This entry records a search among 12 crystals of two elements for a density of 15.5 g/cm³, within 0.6 g/cm³. I run HSE12s in the unnamed code for one candidate at a time.

The mean atomic mass is already known for every candidate and is listed below.

| candidate | mean atomic mass (u) |
|---|---|
| SiC (zinc blende) | 20.05 |
| PtRh3 (Cu3Au type) | 125.95 |
| Cd2Ge3 (C2/m) | 88.54 |
| WMo (CsCl type) | 139.90 |
| TaPt (P4/nmm) | 188.01 |
| TaMo (CsCl type) | 138.45 |
| Mg2Ge3 (C2/m) | 53.30 |
| NbMo (CsCl type) | 94.43 |
| Au3Pt (Cu3Au type) | 196.50 |
| Zn2Ge3 (C2/m) | 69.73 |
| TaNi (P4/nmm) | 119.82 |
| Pd3Pt (Cu3Au type) | 128.59 |

Among crystals of two elements, a higher mean atomic mass has mostly gone with a higher density in earlier results, so I let that guide which candidate to try.

1. The first run, on TaNi, gives 14.1 g/cm³.
2. To bring the value up I go to a higher mean atomic mass: Pd3Pt at 128.59 u gives 14.4 g/cm³.
3. The result is too low. Next is TaMo, whose mean atomic mass is higher at 138.45 u, and it gives 14.0 g/cm³.
4. The rule of thumb fails for TaMo: the result moved away from the target. Clearly the mean atomic mass is not all that matters. I keep searching. To bring the value up I go to a higher mean atomic mass: WMo at 139.90 u gives 14.9 g/cm³.

This is the crystal I was looking for.